## Finding the biaxial strain in the (001) plane at which HfTiN2 (P4/mmm) reaches a target density

Question: at which biaxial strain in the (001) plane does the density of HfTiN2 (P4/mmm) reach 9.85 g/cm³, within 0.04 g/cm³? Calculations with PBEsol in Quantum ESPRESSO 7.5 answer it. Runs are possible only at -1.5, 0, +1.5 and +3 %.

The first run, at -1.5 %, gives 10.33 g/cm³. Because stretching a crystal usually lowers its density, a value that is too high calls for a step toward 0 %. That run yields 10.09 g/cm³. A straight line through the last two results puts the target at roughly +1.5 %. At +1.5 %, the nearest setting available, the value is 9.86 g/cm³. With this result inside the tolerance, the search ends. It takes three runs in all.

This table collects the runs described above and keeps their original order.

| strain (%) | density (g/cm³) |
|---|---|
| -1.5 | 10.33 |
| 0 | 10.09 |
| 1.5 | 9.86 |